# Determination of the biaxial strain in the (010) plane that gives Zn4Cd2SnPbTe8 (Pm) a specified in-plane stress

Calculations with PBE in VASP are used to find the biaxial strain in the (010) plane at which the in-plane stress of Zn4Cd2SnPbTe8 (Pm) comes to 1.083 GPa, to within 0.100 GPa. Calculations are available only at -2.4, -1.2, +1.2 and +2.4 %.

At −2.4 %, the starting point, the calculation gives −1.049 GPa. Because more stretching needs more tensile stress, a value that is too low points to −1.2 % as the next setting. This run gives −0.520 GPa. On a linear estimate from the last two points, the target would be met at about +2.4 %. A run at +2.4 %, the nearest setting available, gives 1.069 GPa. This satisfies the tolerance. The search therefore ends, having required three runs in total.